A band gap of 0.853 eV, to within 0.060 eV, is wanted from among 9 crystals that contain nitrogen. The band gap is worked out in SIESTA 5.4.2 with PBEsol, one crystal at a time. Before these calculations, each structure was relaxed using r2SCAN. The candidates, with their known mean atomic mass:

| candidate | structure | mean atomic mass (u) |
|---|---|---|
| Nb2W3C2N3 | P-6m2 | 80.34 |
| Y2ScInN4 | Cm | 49.20 |
| ZrHf2NbN4 | Cmmm | 74.64 |
| WMo3N4 | C2/m | 65.96 |
| Sc3AlInN5 | R3m | 34.67 |
| TaNb3P2N2 | Pm | 68.70 |
| Sc2GaInN4 | Cmmm | 41.31 |
| ScInN2 | I4_1/amd | 46.95 |
| HfSi3Ge2N8 | Cc | 37.15 |

Earlier results for crystals that contain nitrogen show that those with a higher mean atomic mass mostly have a smaller band gap. This guides the choice here, though the rule is drawn from crystals that contain nitrogen only.

1. First candidate: WMo3N4. It gives 0.000 eV.
2. The result falls short. Choosing a lower mean atomic mass leads to ScInN2 (46.95 u), which gives 1.467 eV.
3. Too high. The next candidate should have a higher mean atomic mass, so Y2ScInN4 (49.20 u) is tried. It gives 0.844 eV.

This crystal is the one sought. The search is complete after three runs.